The question is which of 8 crystals that contain sulfur has a volume per atom of 21.0 Å³, within 0.3 Å³. To answer it, the volume per atom is calculated with PBE in the unnamed code, one candidate after the other.

Each candidate is listed here with its mean atomic mass, which needs no new calculation.

| candidate | structure | mean atomic mass (u) |
|---|---|---|
| ZnS | WC type | 48.7 |
| ZnCd2S3 | I-4m2 | 64.4 |
| Mg2S | P-3m1 | 26.9 |
| Bi3Te2S | P4mm | 152.4 |
| CdS | P3m1 | 72.2 |
| W4S | P6/mmm | 153.5 |
| IrS | zinc blende | 112.1 |
| Na3SF | Pm-3m | 24.0 |

Earlier results indicate that, for crystals that contain sulfur, the volume per atom is mostly larger where the mean atomic mass is higher. The choice of candidates follows this pattern.

First in line is Bi3Te2S, with a calculated value of 44.7 Å³. This is too high, so a crystal with a lower mean atomic mass is tried next: Mg2S, whose mean atomic mass is 26.9 u. It gives 21.0 Å³. At 21.0 Å³, Mg2S is close enough to 21.0 Å³, so the search ends here after two runs.